# Matching a density specification within crystals of space group P3m1

Question: which of 15 crystals of space group P3m1 has a density of 8.708 g/cm³, within 0.200 g/cm³? The density is calculated for one candidate at a time with PET-MAD-S 1.6 in UPET.

Each candidate's mean atomic mass is available beforehand, as listed here.

```
candidate    mean atomic mass (u)
Ga4As3P                      66.8
InCuTe2                     108.4
GeC5                         22.1
SnGeSiC                      57.9
Ga5GeSn2                     82.3
Cu2AgSb                      89.2
Ga3As2P                      65.0
NbVBC                        41.7
Cd4HgSe5                    104.5
Ti2GeSnC2                    51.8
Ga3SbAsP                     72.8
YAl5N6                       25.7
AuPd2Sn2                    129.4
ZnGeN2                       41.5
Zn2Cd2HgSe5                  95.1
```

Earlier results for crystals of space group P3m1 show that those with a higher mean atomic mass mostly have a higher density. This guides the choice of candidates. The first candidate is ZnGeN2, and its density comes out as 5.980 g/cm³. Next, Cu2AgSb, picked for its higher mean atomic mass of 89.2 u because the last value was too low. It returns 8.642 g/cm³. That matches the target of 8.708 g/cm³, and the search ends after two runs.